Among 11 crystals that contain cadmium, the search looks for a band gap of 1.06 eV, allowing 0.06 eV. Each candidate is calculated separately with HSEsol in VASP. The crystal structures were relaxed beforehand with PBEsol. For each candidate, the mean atomic mass is known in advance. The table lists it.

```
candidate         structure  mean atomic mass (u)
CdS             zinc blende                  72.2
LiCdP          half-Heusler                  50.1
SrCd2P2               P-3m1                  74.9
MnCdTe2               P-3m1                 105.6
Cd3Hg3TeSe2S3          P31m                 110.1
Cd2TeSe                 R3m                 107.8
Cd8Se5S3               P2/m                  86.9
In2Cd3SnO8               Cm                  58.1
Cd4AsPCl2                P1                  78.3
CdS               rock salt                  72.2
ZnCd3SeS3               R3m                  72.2
```

Previous results on crystals that contain cadmium indicate that the band gap is mostly smaller when the mean atomic mass is higher. This trend directs the search.

First, Cd3Hg3TeSe2S3 is calculated. Result: 0.49 eV.

This is too low, so the next candidate has a lower mean atomic mass: Cd8Se5S3, with 86.9 u. It gives 0.44 eV.

The result for Cd8Se5S3 runs against the expected trend. The mean atomic mass does not fully determine the outcome. Further candidates follow. Since the value is below the target, the search moves to a lower mean atomic mass. CdS (zinc blende), at 72.2 u, yields 2.04 eV.

A straight line through the last two results puts the target at a mean atomic mass of about 81.2 u. Of the remaining candidates, Cd4AsPCl2 comes nearest (78.3 u) and gives 1.04 eV.

With this result inside the tolerance, the crystal is identified and the search is complete after four runs.